**Young's modulus across crystals of space group P4/mmm: a screening study**

Among 12 crystals of space group P4/mmm, the search is for one with a Young's modulus of 171.1 GPa within 9.0 GPa, using PET-OMat-S calculations in UPET, one candidate at a time.

For each candidate, the volume per atom is already known from earlier calculations:

| candidate | volume per atom (Å³) |
|---|---|
| TiTaCo2 | 13.54 |
| InPtSn | 22.93 |
| AlTlSeS | 23.38 |
| WSeO6 | 13.55 |
| Cd7Ge | 22.63 |
| Al5RhWMo | 15.11 |
| MgHgS2 | 20.01 |
| Ti5Al4Cu | 15.84 |
| V2FeRu | 12.81 |
| W2MoO9 | 14.21 |
| Al3NiCu2 | 12.76 |
| TiAl | 16.23 |

Among crystals of space group P4/mmm, a larger volume per atom has mostly gone with a lower Young's modulus in earlier results. The choice of candidates follows this trend.

The search opens with Ti5Al4Cu, which gives 141.6 GPa. With the result too low, W2MoO9 is chosen for its smaller volume per atom of 14.21 Å³. It yields 323.4 GPa. The last two results, joined by a straight line, point to a volume per atom near 15.58 Å³. Next is Al5RhWMo, whose volume per atom of 15.11 Å³ is closest, and it gives 172.9 GPa. Its value matches the target of 171.1 GPa within the tolerance, so the search ends here.